This memo tracks a search: for Ta3NbO10 (Amm2), what share of Ta replaced by V brings the lattice parameter a to 7.05 Å within 0.02 Å? Each run uses PBE in GPAW. The settings available for runs are 0, 33.3, 66.7 and 100 %, and only those.

Starting point: 0 %, which gives 7.20 Å. Too high at the very first setting, which was already at the edge of the range. So the search can only continue on one side, and 66.7 % is the next stop. It returns 7.00 Å.

With the target somewhere between 0 % and 66.7 %, we pick 33.3 % from that range. It comes out at 7.06 Å. Close enough to the target of 7.05 Å, so we are done after three runs.